# Adjustment of the mean nearest-neighbour distance of La4Ni3O10 (I4/mmm) by strain along [001] under uniaxial stress

The aim is to determine the strain along [001] under uniaxial stress for which La4Ni3O10 (I4/mmm) attains a mean nearest-neighbour distance of 2.1070 Å, within a tolerance of 0.0007 Å. The calculations are carried out in SevenNet with SevenNet-l3i5. Calculations are available only at the following settings: 0, +0.5, +1 and +1.5 %.

Starting at 0 %, the value obtained is 2.1016 Å.

So far the result is too low. It is known that stretching a crystal usually moves its atoms apart. The search therefore moves to +0.5 %, which yields 2.1050 Å.

A straight line through the last two runs reaches the target at about +0.79 %. The nearest available setting is +1 %, which gives 2.1084 Å.

No available setting meets the tolerance. The target of 2.1070 Å lies between the results for the neighbouring settings +0.5 % and +1 %, but neither is close enough. The closer of the two is +1 %, with 2.1084 Å. Linear interpolation between the two results reaches the target at about +0.79 %.